Picking out a crystal of wanted effective hole mass from crystals of space group R3

Among 8 crystals of space group R3, we look for an effective hole mass of 1.975 mₑ within 0.080 mₑ. Candidates are run one after another with r2SCAN+rVV10 in the unnamed plane-wave code. Earlier calculations give the minimum direct gap of each candidate, listed below.

| candidate | minimum direct gap (eV) |
|---|---|
| AlGa5P6 | 1.88 |
| Li2VBiO6 | 1.61 |
| Zn2GeSnO6 | 2.71 |
| ZnIn2SnO6 | 1.94 |
| HfTiZn2O6 | 3.62 |
| MgZnGe2O6 | 3.95 |
| AlGa5As6 | 1.13 |
| NaLiTaNbO6 | 3.79 |

For crystals of space group R3, earlier results mostly pair a larger minimum direct gap with a larger effective hole mass. Candidates are picked with this in mind. First up is Zn2GeSnO6: 2.204 mₑ. Above target, so we choose a smaller minimum direct gap. ZnIn2SnO6 (1.94 eV) gives 2.021 mₑ. This crystal is the one sought, so the search ends after two runs.